Effective electron mass across crystals of four elements: search for a target value

Which of 12 crystals of four elements has an effective electron mass of 0.55 mₑ, within 0.02 mₑ? We calculate the effective electron mass for one candidate at a time with HISS in the unnamed plane-wave code.

Earlier calculations provide the following values of the minimum direct gap for the candidates.

```
candidate,structure,minimum direct gap (eV)
Al2GaIn2P5,R3m,2.4
MgBePb2As4,I-4,0.7
BaSrZr2O6,Imm2,6.0
Al6SbAs4P,P3m1,1.7
MgBeSi2As4,I-4,2.1
Li3AlGa2O6,P-31m,8.1
Lu2TaN3O,Immm,1.8
Zn2SiSnO6,R3,5.5
BaSrHf2O6,Imm2,6.4
Sc2TaN3O,Immm,1.7
Al2Au2SeS3,C2,2.9
ZnInCuSe3,Cm,1.5
```

Among crystals of four elements, a larger minimum direct gap mostly goes with a larger effective electron mass, according to earlier results. The search uses this to choose among the candidates. We start with ZnInCuSe3, which gives 0.13 mₑ. Since the value is too low, the next choice is BaSrHf2O6, with a larger minimum direct gap of 6.4 eV. The calculation returns 0.55 mₑ. With this result, the crystal matches the target, and the search finishes.